Which of 11 crystals of four elements has a band gap of 0.91 eV, within 0.09 eV? We calculate the band gap one candidate at a time with LDA in CP2K. Structural relaxation was done beforehand, with PBE. The table below gives the known mean atomic mass of every candidate.

| candidate | structure | mean atomic mass (u) |
|---|---|---|
| Y2Al3GaN6 | Cm | 34.38 |
| Sc4Zr2TiO12 | R-3 | 31.69 |
| Mn2CuAgAs2 | P2_1/m | 71.86 |
| ScAlGa2N4 | P4mm | 33.43 |
| La12AlGaAs2 | I4/mmm | 119.59 |
| VCoNiSi6 | I4mm | 37.45 |
| GaInTeSe | C2 | 97.78 |
| MgAlInO4 | R3m | 32.87 |
| AlGa2In3N6 | Cm | 49.58 |
| ScAl2BN4 | P3m1 | 20.72 |
| La4CdS6O | P6_3mc | 73.03 |

Earlier results for crystals of four elements show that those with a higher mean atomic mass mostly have a smaller band gap. We use this to guide the choice.

For La4CdS6O, the first crystal calculated, the band gap is 2.23 eV. The last value is too high. A higher mean atomic mass points to La12AlGaAs2, at 119.59 u, which gives 0.00 eV. Drawing a straight line through the two latest results gives a mean atomic mass of about 100.59 u. We take GaInTeSe, at 97.78 u the closest of those left, and get 0.35 eV. The search comes up empty this time. Every result so far, together with the rule we followed, points to a mean atomic mass between 73.03 u and 97.78 u for the wanted crystal. Yet no untried candidate has a value in that window. GaInTeSe came closest, with 0.35 eV.